Calculations with PET-MAD-S 1.6+D3(BJ), run in UPET, were used to find the biaxial strain in the (001) plane that brings the density of KSbS2 (C2/c) to 3.159 g/cm³, allowing a deviation of 0.010 g/cm³. Calculations for this entry are available only at -2, -1, 0, +1 and +2 %.

A first calculation at 0 % returns 3.270 g/cm³. Given that stretching a crystal usually lowers its density, a result that is too high calls for a move toward +1 %. The run there gives 3.215 g/cm³. By a linear estimate from the last two runs, the target should lie near +2.0 %. Using the closest available setting, +2 %, gives 3.161 g/cm³. This meets the target of 3.159 g/cm³ within the tolerance, and the search is complete.